## Search among films that contain indium for a given surface energy

The task is to find, among 11 films that contain indium, one whose surface energy is 0.68 J/m² within 0.05 J/m². Calculations use PET-OMAD-S in UPET, one crystal at a time.

The mean nearest-neighbour distance of each candidate, known from earlier calculations:

| candidate | crystal structure | film | mean nearest-neighbour distance (Å) |
|---|---|---|---|
| YScIn2N4(010) | C2/m | 6.7 Å | 2.1530 |
| Ta4InTe4Se4(001) | F-43m | 11.0 Å | 2.6015 |
| Al3In2P5(11-20) | R3m | 4.0 Å | 2.3574 |
| InI(001) | Cmcm | 7.0 Å | 3.2005 |
| MgInBr3(001) | Pnma | 22.7 Å | 2.7340 |
| GaInAs2(010) | Cm | 6.2 Å | 2.4958 |
| Al2Ga2InSb5(11-20) | R3m | 4.4 Å | 2.6316 |
| TaInO4(001) | P2/c | 10.3 Å | 1.9403 |
| YIn3(111) | Cu3Au type | 10.5 Å | 3.1552 |
| Ga2InP3(10-10) | P6_3mc | 6.8 Å | 2.3507 |
| GaIn2SbAs2(11-20) | P3m1 | 6.5 Å | 2.5775 |

Earlier results for films that contain indium show that those with a larger mean nearest-neighbour distance mostly have a lower surface energy. This guides the choice here. GaIn2SbAs2(11-20) is run first and yields 0.45 J/m². The result falls short, so the search moves to a smaller mean nearest-neighbour distance: Al3In2P5(11-20) (2.3574 Å) yields 0.71 J/m². This is the crystal the search was for, and no further candidate is checked.